The aim is to find the biaxial strain in the (110) plane at which the density of Sn (I4/mmm) reaches 7.339 g/cm³, within 0.003 g/cm³. Calculations with r2SCAN in GPAW 26.7.0 are used to answer this. Runs can be performed at -2.4, -1.2, 0, +1.2 and +2.4 %, and at no settings in between.

The first run, at +2.4 %, gives 7.159 g/cm³. At this point the result is too low. It is known that stretching a crystal usually lowers its density. This points the search toward 0 %, where the value is 7.269 g/cm³.

From the last two runs, a linear estimate puts the target at about -1.5 %. The closest setting available is -1.2 %, and there the result is 7.340 g/cm³. That value is close enough to the target of 7.339 g/cm³, and no further runs are needed.